We want to know at which strain along [100] under uniaxial stress the uniaxial stress of Si5Sn3 (Cmm2) reaches -1.053 GPa, within 0.200 GPa. We answer this with GFN1-xTB calculations in tblite 0.8.0. Runs are available at -2, -1, +1 and +2 % and at no other settings.

The first run, at +2 %, gives 2.411 GPa. The value obtained so far is too high. Since more stretching needs more tensile stress, the next run uses +1 %, which gives 1.186 GPa. At -1 %, the available setting closest to the linear estimate of -0.8 % from the last two runs, the result is -1.005 GPa. With this result inside the tolerance, we stop after three runs.